# Picking, from crystals of three elements, a crystal with a chosen band gap

The task is to find, among 9 crystals of three elements, a crystal whose band gap is 1.67 eV within 0.09 eV. Each candidate is computed in turn with LDA in CP2K 2026.2. The crystal structures used here had previously been relaxed with PBEsol.

For every candidate, the mean atomic mass is known in advance:

```
candidate	structure	mean atomic mass (u)
Ti3N2O3	Cmc2_1	27
Ti2AlCu	I4/mmm	47
Sc3Si6N11	P4bm	23
MgGeN2	R3m	31
CaTiCl5	C2/c	38
Zr3Si3N8	R3	34
Sc3AlO6	R32	26
Fe3Co3Si2	R3m	50
Mn3Co3Si2	P-4m2	50
```

To guide the choice, we use a trend from earlier results for crystals of three elements: those with a higher mean atomic mass mostly have a smaller band gap.

The first candidate is Sc3AlO6, whose band gap comes out as 4.12 eV.

To bring the result down, the search picks a crystal with a higher mean atomic mass: Ti2AlCu (47 u). It gives 0.00 eV.

The last two results, joined by a straight line, point to a mean atomic mass of about 38 u. Nearest among those left is CaTiCl5 (38 u), which yields 0.00 eV.

As the value falls short of the target, the next candidate should have a lower mean atomic mass. This is Ti3N2O3, at 27 u, which gives 1.71 eV.

That result matches the target of 1.67 eV, and the search stops after four runs.